The target is a band gap of 1.168 eV for LuNiSb (half-Heusler), within 0.005 eV. The setting to vary is the share of Lu replaced by Y. Each run uses PBE0 in VASP. A separate relaxation with PBEsol gave the crystal structures. We can run the calculation at 0, 25, 50, 75 and 100 %, and at no other setting.

We start at 0 %. The result is 1.112 eV. An extreme setting was tried first. The value there is too low. Only one direction is left open. Setting 50 % is run next. It yields 1.158 eV. This moved toward the target but did not reach it. The next setting is 75 %, beyond the last. It yields 1.184 eV. The target 1.168 eV lies between the results for 50 % and 75 %. No setting exists between these two. Neither result is within the tolerance. The best available is 50 %, giving 1.158 eV. A line through both results meets the target at roughly 60 %.